Search over pressure for a wanted lattice parameter c of Mn3CoSi4 (R3)

Calculations with PBE in Quantum ESPRESSO 7.5 were used to find the pressure at which Mn3CoSi4 (R3) has a lattice parameter c of 7.660 Å, within 0.005 Å. The settings at which runs are possible are limited to 0, 2, 4 and 8 GPa.

A first run was made at 0 GPa and gave 7.754 Å.

So far the value is too high. The next setting, 2 GPa, was picked on the side indicated by the fact that pressure usually shortens the lattice parameters, and it gave 7.729 Å.

A linear estimate from the last two runs puts the target at about 7.5 GPa, so the nearest setting available, 8 GPa, was used next. It gave 7.661 Å.

This lies within the tolerance, and the search was stopped after three runs.